Which biaxial strain in the (0001) plane gives Mg2Zn3SeS4 (R3m) the density we want?

Using PBEsol in VASP 6.6.1, I look for the biaxial strain in the (0001) plane at which the density of Mg2Zn3SeS4 (R3m) equals 3.48 g/cm³, within 0.01 g/cm³. For this exercise, runs are possible at 0, +1.5, +3 and +4.5 % only.

At 0 %, the first result is 3.54 g/cm³. The current result is too high. I use the fact that stretching a crystal usually lowers its density to choose the side, and run +3 %. The result is 3.42 g/cm³.

According to a linear estimate from the last two runs, about +1.5 % should hit the target. The nearest available choice is +1.5 %. It yields 3.48 g/cm³. That is within the tolerance, which ends the search.